Our goal was a strain normal to the plane of 0.689 %, within 0.100 %, for Zn2HgS3 (P3m1). The question was which biaxial strain in the (0001) plane gave this, and we found out by calculation with Stillinger-Weber in LAMMPS 22 Jul 2025. We restricted ourselves to -1, -0.5, +0.5 and +1 %, because no calculations could be carried out at any other setting.

The first run, at +0.5 %, gave -0.504 %. We were too low at this stage. Since a crystal that is stretched in a plane usually gets thinner across it, we moved to -1 %, on the side that should correct this. That run gave 1.018 %.

A straight line through the last two runs reached the target at about -0.68 %. The nearest setting available was -0.5 %, which gave 0.505 %. We had run out of settings to try. The two neighbouring settings -1 % and -0.5 % bracketed the target of 0.689 %, yet both missed the tolerance. Of the two, -0.5 % came closer, giving 0.505 %. A linear estimate between them put the target at roughly -0.68 %.